Among 13 crystals of space group Cmmm that contain oxygen, a crystal is sought whose volume per atom equals 14.80 Å³ to within 0.20 Å³. Candidates are calculated one after the other with MACE-MPA-0 in MACE.

For all candidates, the mean atomic mass is available beforehand. The values are as follows.

| candidate | mean atomic mass (u) |
|---|---|
| Si3PbO8 | 35.0 |
| Ge3PbO8 | 46.1 |
| MoSnO4 | 46.4 |
| NaSrTa2O6 | 56.9 |
| Na6CuAuO4 | 38.5 |
| La2LuTaO7 | 67.8 |
| Re2SO9 | 45.7 |
| Zr3HfO8 | 48.3 |
| Ti3PbO8 | 39.9 |
| Ba2YZn4O8 | 50.2 |
| TaNb2VO8 | 45.5 |
| Mg5CdO6 | 27.5 |
| Sn3PbO8 | 57.6 |

The choice is guided by earlier results for crystals of space group Cmmm that contain oxygen, in which those with a higher mean atomic mass mostly also have a larger volume per atom.

A first calculation for NaSrTa2O6 yields 13.00 Å³. As the value falls short of the target, the next candidate is chosen with a higher mean atomic mass. This is La2LuTaO7 (67.8 u), which yields 14.72 Å³. This identifies the crystal sought, after two runs.